**Selecting from crystals of space group R-3m by density**

Out of 11 crystals of space group R-3m, one with a density of 4.672 g/cm³ is sought, within 0.200 g/cm³. Each candidate is calculated in turn with PBEsol in ABINIT. The candidates and their known mean atomic masses are as follows.

```json
[
  {"candidate": "NaCu3O2", "mean atomic mass (u)": 41},
  {"candidate": "LiScO2", "mean atomic mass (u)": 21},
  {"candidate": "TiRh", "mean atomic mass (u)": 75},
  {"candidate": "ScGaN2", "mean atomic mass (u)": 36},
  {"candidate": "FeNi", "mean atomic mass (u)": 57},
  {"candidate": "Zr2CN", "mean atomic mass (u)": 52},
  {"candidate": "ScGaP2", "mean atomic mass (u)": 44},
  {"candidate": "MgCdSe2", "mean atomic mass (u)": 74},
  {"candidate": "TlBiTe2", "mean atomic mass (u)": 167},
  {"candidate": "SnB3", "mean atomic mass (u)": 38},
  {"candidate": "ScZn2Al3O8", "mean atomic mass (u)": 27}
]
```

For crystals of space group R-3m, earlier results show that the density is mostly higher where the mean atomic mass is higher. This helps in choosing which candidate to try.

MgCdSe2 is calculated first. The result is 5.724 g/cm³.

Since the value is too high, FeNi is chosen next for its lower mean atomic mass, 57 u. It gives 8.797 g/cm³.

Contrary to the rule of thumb, FeNi takes the value away from the target. So the mean atomic mass does not settle everything. The search proceeds. Since the value is too high, LiScO2 is chosen next for its lower mean atomic mass, 21 u. It gives 2.830 g/cm³.

The last two results, on a straight line, point to a mean atomic mass of about 32 u. Among those left, ScGaN2 is closest with 36 u. Its result is 5.750 g/cm³.

A straight line through the last two results puts the target at a mean atomic mass of about 30 u. Of the remaining candidates, ScZn2Al3O8 comes nearest, with 27 u, and gives 4.571 g/cm³.

That settles it: this is the crystal that was looked for.